Which of 12 crystals of space group I4/mmm has a Debye temperature of 385.33 K, within 10.00 K? We calculate the Debye temperature for one candidate at a time with HSE06 in the unnamed code. Below we list the mean atomic mass, which is already available for all candidates.

| candidate | mean atomic mass (u) |
|---|---|
| CoGe2 | 68.1 |
| Al4Co2RhRu | 53.7 |
| InNi3 | 72.7 |
| Mn2Al | 45.6 |
| NbAl5Ir2 | 76.5 |
| Al4Co2AgRu | 54.3 |
| V2Al | 43.0 |
| TiCo2Si2 | 44.4 |
| NbGe2 | 79.4 |
| ZrCo2Si2 | 53.1 |
| NbAl5Ni2 | 43.2 |
| Zr3C2N | 52.0 |

Looking at earlier results for crystals of space group I4/mmm, a higher mean atomic mass usually comes with a lower Debye temperature. The search makes use of this.

1. Our first calculation, for NbAl5Ni2, yields 594.33 K.
2. Since the result is above the target, the next candidate should have a higher mean atomic mass. We pick CoGe2 (68.1 u), which gives 318.17 K.
3. That is too low, so we turn to a crystal with a lower mean atomic mass: Al4Co2AgRu, whose mean atomic mass is 54.3 u. It gives 554.33 K.

Where does this leave the search? Judging by the results and the rule used to choose candidates, the wanted mean atomic mass lies between 54.3 u and 68.1 u. None of the remaining candidates sits in that window, so the search ends after three runs. The best we found was 318.17 K for CoGe2.